## A search of films that contain tin by surface energy

Which of 9 films that contain tin has a surface energy of 0.879 J/m², within 0.030 J/m²? To find out, I calculated the surface energy for one candidate at a time. I used PET-OMat-S in UPET. The next table shows one value per candidate. It is the mean nearest-neighbour distance, taken from earlier calculations.

```
candidate	crystal structure	film	mean nearest-neighbour distance (Å)
SnGeSiC(11-20)	P3m1	5.6 Å	2.0561
Ge2Sn2Te3Se(010)	Cm	6.5 Å	2.7350
PdPtSn8(100)	C222	13.1 Å	2.7483
Si3SnC4(11-20)	P3m1	8.0 Å	1.8757
Ni2CuSn(100)	Ama2	6.4 Å	2.5651
InPdSn2(11-20)	P-3m1	8.9 Å	2.7485
GeSn2Pb(11-20)	P3m1	9.2 Å	2.7738
VSn2(010)	Fddd	4.7 Å	2.5989
AuSn4(001)	Ccce	9.8 Å	2.8131
```

Among films that contain tin, a larger mean nearest-neighbour distance mostly goes with a lower surface energy. This is known from earlier results. It helps us choose the next candidate. For the first run, I chose GeSn2Pb(11-20). Its calculated surface energy is 0.321 J/m². Since the value is too low, the search moves to a smaller mean nearest-neighbour distance. The next candidate is Ni2CuSn(100), with 2.5651 Å. It gives 1.195 J/m². The last two results define a straight line. On this line, the target lies at a mean nearest-neighbour distance of about 2.6406 Å. The next candidate is VSn2(010), with 2.5989 Å. It gives 0.874 J/m². This crystal meets the target. No further candidates need to be checked.